Matching the minimum direct gap of MgZnSeS (P3m1) to a target through the pressure

Using FLEUR MaX-R8.1 and LDA (VWN), we sought the pressure at which the minimum direct gap of MgZnSeS (P3m1) comes to 1.63 eV, with a tolerance of 0.01 eV. The geometries come from an earlier PBEsol relaxation. We can run at 0, 1.5, 3 and 6 GPa and at no other setting.

The run at 0 GPa comes first and gives 1.52 eV.

With the first run at an extreme setting and its value too low, the search can only continue to one side. 1.5 GPa gives 1.59 eV.

A linear estimate from the last two runs puts the target at about 2.4 GPa, so we run the closest setting, 3 GPa, and get 1.65 eV.

The search ends without a match. The target, 1.63 eV, lies between the results for the neighbouring settings 1.5 GPa and 3 GPa, yet both miss it by more than the tolerance. 3 GPa comes closest, at 1.65 eV. Linear interpolation puts the target near 2.5 GPa.